### Finding the biaxial strain in its plane that gives WTe2 (single layer) the wanted band gap

Here we search for the biaxial strain in its plane that gives WTe2 (single layer) a band gap of 1.10 eV, within 0.02 eV. Each run is a calculation with PBEsol in VASP. We can only run the calculations at the following settings: 0, +1, +2 and +3 %. Values in between are not available.

The calculation at 0 % comes first and gives 1.20 eV.

Here is what we know so far: the first run used the end of the range, and its value is too high. The remaining settings all lie on one side of it. Trying +1 % next, we get 1.09 eV.

This falls within the tolerance, so the search is finished.

For exactly 1.10 eV, interpolation between the runs gives a setting of about +0.91 %.